This section follows a search for the pressure that brings the density of SnTeS (P3m1) to 6.2 g/cm³, with a tolerance of 0.1 g/cm³, based on vdW-DF-cx runs in VASP 6.6.1. Runs are available at 0, 2, 4 and 6 GPa and at no other settings, which means the setting in question can only be one of these.

Starting at 0 GPa, the calculation gives 5.9 g/cm³. It is known that pressure raises the density. With the current value too low, this pointed the search toward 4 GPa, and the run there gave 6.4 g/cm³. From a straight line through the last two runs, the target should be reached at about 2.4 GPa. The next run is therefore made at 2 GPa, the nearest setting available, and gives 6.2 g/cm³. This lies within the tolerance, so the search ends here after three runs.